The task is to find which of 10 crystals that contain indium has an effective electron mass of 0.09 mₑ, within 0.02 mₑ. The effective electron mass is calculated for one candidate at a time with PBE in GPAW. Structural relaxation preceded the calculations and was carried out with PBEsol.

For each candidate, the band gap from earlier calculations is given in the following table.

| candidate | structure | band gap (eV) |
|---|---|---|
| AlGaInAs3 | Imm2 | 0.55 |
| In4AsP3 | Amm2 | 0.36 |
| Al2GaInS6 | R3 | 1.69 |
| Ga4InAs5 | I-4 | 0.34 |
| AlGa3In2P6 | Cm | 1.37 |
| AlInAs2 | P-4m2 | 0.72 |
| GaInB2N4 | I-4 | 2.81 |
| Zn2Al3InO8 | R-3m | 2.84 |
| ScInN2 | P2/m | 1.61 |
| Al2GaIn2As2P3 | Pm | 0.71 |

Earlier results for crystals that contain indium show that those with a larger band gap mostly have a larger effective electron mass. This guides the choice of candidates.

The first calculation, for AlGaInAs3, gives 0.04 mₑ. The result is too low. The next candidate therefore has a larger band gap: AlInAs2, at 0.72 eV, which gives 0.06 mₑ. With the value too low, the next choice is ScInN2, whose band gap of 1.61 eV is larger. The calculation gives 0.45 mₑ. The result is too high. The next candidate therefore has a smaller band gap: AlGa3In2P6, at 1.37 eV, which gives 0.14 mₑ. With a target of 0.09 mₑ, the search yields no match after four runs. The results and the guiding rule indicate a band gap between 0.72 eV and 1.37 eV for the wanted crystal, but the untried candidates all lie outside this interval. The result nearest to it was that of AlInAs2, 0.06 mₑ.